Calculations with AM05 in SIESTA are used to find at which share of Co replaced by Au the density of states near the Fermi level of Co2Ag (CdI2 type) comes to 0.987 states/eV per atom, within 0.005 states/eV per atom. Before these calculations, the structures were relaxed with another method, PBE. Runs could be performed at 0, 5.56, 12.5 and 25 % and at no other settings.

The search begins at 5.56 %, which gives 0.922 states/eV per atom. Since the value is too low and a single run gives no direction, a second one follows at 25 %, yielding 1.001 states/eV per atom. With the target bracketed by the runs at 5.56 % and 25 %, the next choice is 12.5 %. It gives 0.988 states/eV per atom. That result is within the tolerance, and no further runs were needed.

For reference, the following table gathers every run described above in the sequence in which it was made.

```
share replaced (%)  DOS within 0.4 eV of the Fermi level (states/eV per atom)
5.56                                                                    0.922
25                                                                      1.001
12.5                                                                    0.988
```